The biaxial strain in the (010) plane at which the mean nearest-neighbour distance of Sc2InBN4 (Cm) equals 1.8300 Å within 0.0005 Å is sought. Calculations are carried out with PBEsol in the unnamed plane-wave code. Only the settings -1.5, -0.75, 0, +0.75 and +1.5 % are available for runs.

The search is started at 0 %, where 1.8320 Å is found.
Because stretching a crystal usually moves its atoms apart and the current value is too high, -0.75 % is chosen for the next run. It yields 1.8298 Å.
This is within the tolerance around the target of 1.8300 Å, and the search is ended after two runs.